**Screening crystals that contain magnesium for a target formation energy**

We look for a crystal among 10 crystals that contain magnesium whose formation energy is -3.235 eV/atom, to within 0.100 eV/atom. Each candidate is calculated in turn with SevenNet-l3i5, using SevenNet. Previous calculations have established the volume per atom of each candidate. These values are collected here.

<table>
<tr><th>candidate</th><th>volume per atom (Å³)</th></tr>
<tr><td>Mg3ZnF8 (Immm)</td><td>11.54</td></tr>
<tr><td>MgZnCdS3 (P3m1)</td><td>23.08</td></tr>
<tr><td>MgHg2Te2Se (I-4m2)</td><td>34.11</td></tr>
<tr><td>Sr4MgCdSi4O14 (P-4)</td><td>14.81</td></tr>
<tr><td>Mg2Zn4CdSnO8 (P1)</td><td>13.62</td></tr>
<tr><td>MgZnCl4 (Cmmm)</td><td>22.29</td></tr>
<tr><td>MgZnTe2 (P3m1)</td><td>32.08</td></tr>
<tr><td>Mg3ZnSe4 (P4/mmm)</td><td>20.56</td></tr>
<tr><td>Y6MgAg (P-6m2)</td><td>29.17</td></tr>
<tr><td>Mg3AlGaO6 (R3m)</td><td>11.15</td></tr>
</table>

Earlier results for crystals that contain magnesium show that those with a larger volume per atom mostly have a higher formation energy. This guides the choice of the next candidate.

1. We start with Sr4MgCdSi4O14, which gives -2.838 eV/atom.
2. This is too high, so a crystal with a smaller volume per atom is next: Mg3ZnF8, whose volume per atom is 11.54 Å³. It gives -3.268 eV/atom.

This crystal therefore meets the requirement, which completes the search.